The band gap of Sc2InN3 (C2/m) should reach 0.64 eV, within 0.01 eV. The shear strain between [010] and [100] needed for this is found by PBEsol calculations in VASP. Runs can be made at 0, +1.5, +3 and +4.5 % and at no other settings.

The first run, at 0 %, gives 0.78 eV. With the value of the first run too high at the extreme setting, the search can proceed in one direction only. It continues with +3 %, giving 0.70 eV. The last two runs, joined by a straight line, point to about +5.2 %. The nearest setting, +4.5 %, gives 0.64 eV. This is within tolerance of the target, 0.64 eV, and the search ends after three runs.

All runs so far, in chronological order:

| strain (%) | band gap (eV) |
|---|---|
| 0 | 0.78 |
| 3 | 0.70 |
| 4.5 | 0.64 |